A surface energy of 3.300 J/m², to within 0.070 J/m², is sought among 10 films with (100) faces that contain molybdenum. One candidate at a time is calculated with PBEsol in GPAW 26.7.0. For each candidate, the mean nearest-neighbour distance from earlier calculations is given in the table below.

<table>
<tr><th>candidate</th><th>crystal structure</th><th>film</th><th>mean nearest-neighbour distance (Å)</th></tr>
<tr><td>GaMoAs(100)</td><td>I4mm</td><td>8.2 Å</td><td>2.61</td></tr>
<tr><td>W3Mo2Si10(100)</td><td>C2/m</td><td>8.3 Å</td><td>2.55</td></tr>
<tr><td>W2MoSi4Ge2(100)</td><td>Fmm2</td><td>6.9 Å</td><td>2.54</td></tr>
<tr><td>MoP2(100)</td><td>C2/m</td><td>3.7 Å</td><td>2.42</td></tr>
<tr><td>MoAs2(100)</td><td>C2/m</td><td>15.8 Å</td><td>2.54</td></tr>
<tr><td>MoGe2(100)</td><td>Pnma</td><td>12.6 Å</td><td>2.57</td></tr>
<tr><td>Mo2AsP(100)</td><td>Pmn2_1</td><td>4.9 Å</td><td>2.42</td></tr>
<tr><td>ReMo4(100)</td><td>C2/m</td><td>19.1 Å</td><td>2.62</td></tr>
<tr><td>TiMoSi2(100)</td><td>P2_1/m</td><td>9.7 Å</td><td>2.50</td></tr>
<tr><td>W3Mo2(100)</td><td>C2/m</td><td>7.0 Å</td><td>2.62</td></tr>
</table>

For films with (100) faces that contain molybdenum, a higher surface energy has mostly been found together with a larger mean nearest-neighbour distance in earlier results, and candidates are chosen on this basis. The first crystal calculated is GaMoAs(100), with a surface energy of 2.060 J/m². Too low a value calls for a larger mean nearest-neighbour distance, and ReMo4(100), with 2.62 Å, is calculated next, yielding 3.309 J/m². The search is ended here, since this crystal is the one sought. It was found after two runs.